We want to find, among 11 crystals of space group Pm, one with a band gap of 1.762 eV (within 0.100 eV). Each candidate is calculated in turn using r2SCAN in Quantum ESPRESSO 7.5. For the structures themselves, a relaxation with PBEsol was done first, and these calculations start from it. For each candidate, the known mean atomic mass is given in the following table.

| candidate | mean atomic mass (u) |
|---|---|
| Co2NiPtSi4 | 60 |
| ZrTiW2Si4 | 77 |
| Pt4RuMoSi6 | 95 |
| Zr2HfTiO8 | 45 |
| MgZn3O4 | 36 |
| Y2Ti4AgAuO12 | 43 |
| CoNi2PtB4 | 52 |
| LiAuH2S2 | 45 |
| BaSrTi2O6 | 42 |
| ZnBe2CdO4 | 32 |
| LiAgH2O2 | 25 |

To choose the next candidate, it helps that for crystals of space group Pm a higher mean atomic mass has mostly gone with a smaller band gap in earlier results. The first candidate is Pt4RuMoSi6, with a band gap of 0.000 eV. That is too low, so the next candidate should have a lower mean atomic mass: Co2NiPtSi4, with 60 u. It gives 0.000 eV. The value is below the target. A crystal with a lower mean atomic mass is needed, so I took ZnBe2CdO4 (mean atomic mass of 32 u), and it gives 1.925 eV. A straight line through the last two results puts the target at a mean atomic mass of about 34 u. Of the remaining candidates, MgZn3O4 is closest, at 36 u, and it gives 1.825 eV. This crystal matches the target within tolerance, which ends the search.